# Tuning the mean nearest-neighbour distance of Fe2SbAs (Amm2) by biaxial strain in the (001) plane

This entry seeks the biaxial strain in the (001) plane at which Fe2SbAs (Amm2) has a mean nearest-neighbour distance of 2.4219 Å. A deviation of 0.0004 Å is accepted. The runs use PBEsol in the unnamed code. The permitted settings are 0, +1, +2 and +3 %. Runs at other settings are not possible.

Run one is at 0 %. It gives 2.4170 Å. The result up to now is too low. The relevant fact is that stretching a crystal usually moves its atoms apart. This points toward +1 %. At +1 % the value is 2.4184 Å. A linear estimate from the last two runs puts the target near +3.5 %. The run is made at +3 %, the closest setting. The result is 2.4258 Å. A straight line through the last two runs reaches the target at about +1.9 %. The nearest available setting is +2 %. It gives 2.4218 Å. The result matches the target of 2.4219 Å within the tolerance. The search stops after four runs.